Target: a volume per atom of 18.01 Å³ ± 0.03 Å³ for NbBiC2 (P6_3mc). The setting varied is pressure, and each run is a PBE+D3(BJ) calculation in GPAW 26.7.0. The available settings are limited to 0, 0.5, 1 and 2 GPa.

Run 1 is at 2 GPa and gives 17.72 Å³. It is known that pressure lowers the volume per atom. As the value at this point was too low, 0.5 GPa was chosen next and returned 18.16 Å³. From a linear estimate the target should lie at roughly 1.01 GPa. The run is made at 1 GPa, the closest available setting, and returns 18.00 Å³. That lies close enough to 18.01 Å³, and the search stops after three runs.